This part of the work searches over biaxial strain in the (0001) plane for Zn4HgSe2S3 (Cm) until its volume per atom matches 22.489 Å³ to within 0.050 Å³, using WC calculations in SIESTA. For now, the set of settings we can run is limited to -2, -1, 0, +1 and +2 %.

Starting from 0 %, we get 21.970 Å³. So far the result is too low. Since stretching a crystal usually gives it more volume, we moved to +2 % next, and that gave 22.516 Å³. This meets the target of 22.489 Å³ within the tolerance, and the search is finished. By interpolation between the runs, exactly 22.489 Å³ lies at about +1.90 %.